The goal is a maximum zone-centre phonon frequency without LO shift of 492.75 cm⁻¹, within 10.00 cm⁻¹, found among 12 crystals of three elements. The maximum zone-centre phonon frequency without LO shift of each candidate is calculated in turn with PET-OMAD-S in UPET. We have the volume per atom for all candidates from earlier calculations. They are listed here.

| candidate | structure | volume per atom (Å³) |
|---|---|---|
| ZnAl4Cu | I422 | 15.2 |
| GaAl3As4 | R3m | 22.9 |
| BeSnAs2 | I-42d | 21.9 |
| Zn2TeS | R3m | 23.5 |
| In4SbP3 | I-42m | 27.4 |
| TiTaW2 | Pmmm | 16.1 |
| In3SbAs2 | Cm | 30.3 |
| Cd4HgS5 | P6_3mc | 24.9 |
| Hf4TiN5 | C2/m | 11.0 |
| YScN2 | I4_1/amd | 12.8 |
| ZrTi3Ge2 | I4mm | 16.8 |
| ZrHf3N4 | P-6m2 | 11.4 |

Earlier results for crystals of three elements show that those with a larger volume per atom mostly have a lower maximum zone-centre phonon frequency without LO shift. We use this to choose the next candidate.

First up is Cd4HgS5, with a maximum zone-centre phonon frequency without LO shift of 293.37 cm⁻¹.

The value falls short, so we pick ZnAl4Cu, with a smaller volume per atom of 15.2 Å³. Its result is 304.31 cm⁻¹.

That is below the target. A crystal with a smaller volume per atom should help, so Hf4TiN5 (11.0 Å³) is next, giving 582.18 cm⁻¹.

The linear estimate is a volume per atom of about 12.4 Å³. YScN2, whose volume per atom is 12.8 Å³, comes nearest and gives 490.86 cm⁻¹.

That fits the target of 492.75 cm⁻¹. The crystal is found after four runs.